Calculations with PBEsol in Quantum ESPRESSO are used to find the strain along [010] under uniaxial stress that brings the mean nearest-neighbour distance of FeS2 (Pnnm) to 2.1739 Å, within 0.0020 Å. Calculations are available only at the following settings: -1.2, 0, +1.2 and +2.4 %.

Starting at 0 %, the value comes out as 2.1921 Å.

The value so far is too high. Since stretching a crystal usually moves its atoms apart, the next run uses -1.2 %, which gives 2.1741 Å.

This is within the tolerance, which ends the search after two runs.